## Finding the biaxial strain in the (0001) plane that gives CuSbPCl (P3m1) a chosen volume per atom

For CuSbPCl (P3m1), the volume per atom should reach 19.988 Å³, within 0.020 Å³. The task is to find the biaxial strain in the (0001) plane at which this happens. Each run is a PBE+D3(BJ) calculation in VASP. Runs are possible only at the following settings: -2.25, -1.5, -0.75 and 0 %.

The first run, at 0 %, gives 20.410 Å³.

So far the result is too high. Since stretching a crystal usually gives it more volume, the next setting should be -1.5 %. The run with -1.5 % gives 20.120 Å³.

I drew a straight line through the last two results. It meets the target at about -2.18 %. The nearest setting is -2.25 %, which gives 19.977 Å³.

The result matches 19.988 Å³ within the tolerance. So the search stops after three runs.